## Finding the biaxial strain in the (11-20) plane that gives AlN (wurtzite) the wanted c-axis lattice thermal conductivity at 300 K

The goal is a c-axis lattice thermal conductivity at 300 K of 351 W/(m K) for AlN (wurtzite), within 3 W/(m K). We change the biaxial strain in the (11-20) plane and calculate the c-axis lattice thermal conductivity at 300 K with r2SCAN, using the unnamed plane-wave code. You can run the calculation at -2.25, -1.5, -0.75 and 0 %, but at no other setting.

We start at −1.5 %. The result is 343 W/(m K).

The result is below the target. To find the direction, we run at −2.25 %. This gives 358 W/(m K).

Settings −2.25 % and −1.5 % sit next to each other. The target 351 W/(m K) falls between their results. Neither is close enough. The nearer one is −2.25 %, with 358 W/(m K). Drawing a line between them, we reach the target at about −1.90 %.